### Selecting a crystal by heat capacity at 300 K among crystals with the wurtzite structure

PET-OMAD-S calculations in UPET are run one candidate at a time to find which of 12 crystals with the wurtzite structure has a heat capacity at 300 K of 21.89 J/(K·mol of atoms), within 0.40 J/(K·mol of atoms). Values of the volume per atom from earlier calculations are collected below for all candidates.

| candidate | volume per atom (Å³) |
|---|---|
| CuBr | 21.802 |
| BP | 11.556 |
| ZnO | 11.809 |
| MgS | 22.536 |
| GaSb | 28.496 |
| AlP | 20.481 |
| MgTe | 33.337 |
| GaN | 11.379 |
| ZnSe | 22.374 |
| ZnTe | 28.019 |
| AlN | 10.466 |
| CdSe | 28.156 |

In earlier results for crystals with the wurtzite structure, crystals with a larger volume per atom mostly show a higher heat capacity at 300 K, and the candidates are chosen accordingly.

The search begins with CdSe, which gives 24.12 J/(K·mol of atoms). Since the result is too high, MgS is chosen for its smaller volume per atom (22.536 Å³). It gives 22.17 J/(K·mol of atoms). With the target of 21.89 J/(K·mol of atoms) met within the tolerance, this crystal is the one that was looked for.